The aim is to find the biaxial strain in the (10-10) plane at which MgScGaO4 (R3m) has a density of 4.026 g/cm³, to within 0.010 g/cm³. Each trial setting is calculated with PBE using VASP. Runs are available at 0, +1.5, +3 and +4.5 % and at no other settings.

At 0 %, the starting point, the calculation yields 4.149 g/cm³. The value obtained so far is too high. Since stretching a crystal usually lowers its density, the next run uses +3 %, which gives 4.020 g/cm³. The result is close enough to the target of 4.026 g/cm³, and no further runs are needed.